Protocol: finding a chosen degree of spin polarisation near the Fermi level within a set of crystals of space group R-3m that contain nickel

Out of 12 crystals of space group R-3m that contain nickel we seek one whose degree of spin polarisation near the Fermi level is 51 % to within 3 %, computing the degree of spin polarisation near the Fermi level for one candidate at a time with PBEsol in VASP.

The volume per atom of each candidate is known from earlier calculations and is listed in the table below.

```
candidate   volume per atom (Å³)
CoNiW2Si2                  14.59
CoNiCu4                    13.17
Mn2GaInNi4                 12.45
Fe3Ni                      11.02
LiNiO2                      8.25
AlCo4Ni2Pt                 11.37
Mn2GaTlNi4                 12.68
Ni4Rh                      11.23
Ni3Pt                      11.88
MnNi2Pt                    12.26
Fe2Ni3                     10.71
CoNi2Cu2                   10.73
```

For crystals of space group R-3m that contain nickel, earlier results suggest that the volume per atom and the degree of spin polarisation near the Fermi level mostly move in opposite directions. Candidates with a larger volume per atom are therefore expected to have a lower degree of spin polarisation near the Fermi level.

1. MnNi2Pt is calculated first, and its degree of spin polarisation near the Fermi level is 2 %.
2. Since the value is too low, the next crystal should have a smaller volume per atom. The choice is Fe2Ni3, at 10.71 Å³, and it yields 50 %.

That is within the tolerance, so this is the crystal the search was meant to find.